Which of 11 crystals that contain germanium had a mean nearest-neighbour distance of 1.9421 Å, to within 0.0300 Å, was determined by calculating one candidate at a time with PBE in VASP. The table below gave the known mean atomic mass of each candidate.

| candidate | mean atomic mass (u) |
|---|---|
| CaRu2Ge2 (I4/mmm) | 77 |
| ScGe (Cmcm) | 59 |
| Sc2Ge2Te5 (Cm) | 97 |
| HfGe5N8 (F-43m) | 47 |
| Si5GeSn2 (Pm) | 56 |
| Co2Ni2Si3Ge (Pm) | 49 |
| Si6Ge5C (P3m1) | 45 |
| Si3Ge4Sn2C (P3m1) | 62 |
| Si5Ge3C4 (Pm) | 34 |
| Al3Pd4Ge (R3) | 72 |
| Ru4Ge3C (R3) | 79 |

The choice of candidates followed earlier results for crystals that contain germanium, in which a higher mean atomic mass mostly came with a larger mean nearest-neighbour distance.

The first candidate was Co2Ni2Si3Ge, with a mean nearest-neighbour distance of 2.2936 Å. The value lay above the target. Si5Ge3C4, with a lower mean atomic mass of 34 u, was calculated next and gave 1.9379 Å. This was the crystal that had been looked for, and the search ended.